## Selecting from crystals that contain selenium by band gap

We search 12 crystals that contain selenium for a band gap of 1.267 eV, within 0.070 eV, calculating one candidate at a time with HSE06+D3 in VASP. Each candidate's mean atomic mass is known already. These values are listed below.

```
candidate             mean atomic mass (u)
WMoSe4 (P-6m2)                          99
Al2TeSe (P-6m2)                         65
Sc3SbTe4Se2 (Pm)                        92
InSe (R-3m)                             97
Bi4Sb2Te3Se4S2 (P-1)                   123
Bi4TeSe3S2 (Cm)                        126
H3SeC4 (P2_1/c)                         16
Ga7InTe3Se5 (P3m1)                      86
Al2TeSe (P3m1)                          65
P8Se11S (P1)                            57
Zr3Se5S (R3)                            78
Si2SeS3 (P-3m1)                         39
```

Earlier results for crystals that contain selenium show that those with a higher mean atomic mass mostly have a smaller band gap, and we use this to guide the choice of the next candidate. We start with P8Se11S and obtain a band gap of 2.813 eV. The result is too high, so we pick Bi4Sb2Te3Se4S2, which has a higher mean atomic mass of 123 u. Its calculation gives 1.281 eV. This crystal satisfies the target of 1.267 eV, which ends the search.